In this example we had 11 crystals of space group C2/c and wanted to find one with a minimum direct gap of 3.95 eV, within 0.10 eV. We calculated the minimum direct gap with PBEsol in Quantum ESPRESSO 7.5, one candidate at a time.

Earlier calculations had given us the volume per atom for each candidate. The table below lists them.

| candidate | volume per atom (Å³) |
|---|---|
| Nb2O5 | 12.0 |
| ScTaO4 | 10.9 |
| Al2Ge2O7 | 11.6 |
| Li2ZrO3 | 10.0 |
| KSbO2 | 18.4 |
| NaScSi2O6 | 11.4 |
| CaSi2O5 | 10.0 |
| Hf2N2O | 12.2 |
| AlAuO3 | 11.3 |
| NaVO3 | 14.0 |
| Ca2VN3 | 13.7 |

Among crystals of space group C2/c, a larger volume per atom had mostly gone together with a smaller minimum direct gap in earlier results. This pattern helped us decide which candidate to try. The first candidate was Hf2N2O, and its minimum direct gap came out as 2.07 eV. We were below the target. Following the rule of thumb, we tried Li2ZrO3, whose volume per atom of 10.0 Å³ is smaller. The result was 3.91 eV. Since this matched the target of 3.95 eV closely enough, we had found the crystal we wanted.